**Searching films with (100) faces for a chosen ionisation energy**

Which of 12 films with (100) faces has an ionisation energy of 4.76 eV, within 0.10 eV? We calculate the ionisation energy with PBEsol in VASP, one candidate at a time. The table below collects the mean nearest-neighbour distance of the candidates, taken from earlier calculations.

| candidate | crystal structure | film | mean nearest-neighbour distance (Å) |
|---|---|---|---|
| AlIn2Sb3(100) | I-4m2 | 4.5 Å | 2.7142 |
| ZrO2(100) | P4_2/nmc | 14.3 Å | 2.0388 |
| SnSiO4(100) | P-42_1m | 4.5 Å | 1.6953 |
| Sc2GeTe4(100) | I-4m2 | 5.8 Å | 2.7596 |
| Cd2TeSe(100) | Pmn2_1 | 8.9 Å | 2.6407 |
| Zn3Hg2Te5(100) | I-4m2 | 6.6 Å | 2.6543 |
| HfSiO4(100) | P4/nbm | 7.5 Å | 1.7421 |
| ScInO3(100) | C2/m | 11.5 Å | 2.0483 |
| CdPb3Te4(100) | C2/m | 14.6 Å | 2.9801 |
| Ga5As4P(100) | Imm2 | 6.0 Å | 2.4048 |
| Zn2AgBO4(100) | I-42m | 4.7 Å | 1.7016 |
| ZrTiO4(100) | I-4m2 | 7.8 Å | 1.9068 |

We can narrow the search with a trend seen in earlier results for films with (100) faces: those with a larger mean nearest-neighbour distance mostly have a lower ionisation energy. We begin with HfSiO4(100). Its ionisation energy comes out as 7.54 eV. The value lies above the target. We therefore choose a crystal with a larger mean nearest-neighbour distance, namely Sc2GeTe4(100) (2.7596 Å), which gives 4.96 eV. Since the result is above the target, we look for a larger mean nearest-neighbour distance. CdPb3Te4(100), at 2.9801 Å, gives 4.19 eV. After three runs, the search ends without a match. From the results so far and the rule that guided the search, the crystal we are looking for should have a mean nearest-neighbour distance between 2.7596 Å and 2.9801 Å. However, none of the untried candidates falls in that range. The closest result was that of Sc2GeTe4(100), at 4.96 eV.